The task is to find the strain along [111] under uniaxial stress at which Sc3SnB (Pm-3m) has a maximum zone-centre phonon frequency without LO shift of 490 cm⁻¹, within 1 cm⁻¹, using LDA calculations in CP2K 2026.2. Not every setting is open to calculation. Runs can be carried out at -2, -1, 0, +1 and +2 % only.

The first run, at 0 %, gives 483 cm⁻¹.

That is too low, and one run does not show which way to go, so a second run is made at +1 %. It gives 481 cm⁻¹.

Moving that way only made things worse. On the other side, at -2 %, the value is 490 cm⁻¹.

That meets the target within the tolerance, so no further runs are needed.

The table below lists every run described above, in the order in which it was made.

```json
[
  {"strain (%)": 0, "max. phonon at Γ, no LO shift (cm⁻¹)": 483},
  {"strain (%)": 1, "max. phonon at Γ, no LO shift (cm⁻¹)": 481},
  {"strain (%)": -2, "max. phonon at Γ, no LO shift (cm⁻¹)": 490}
]
```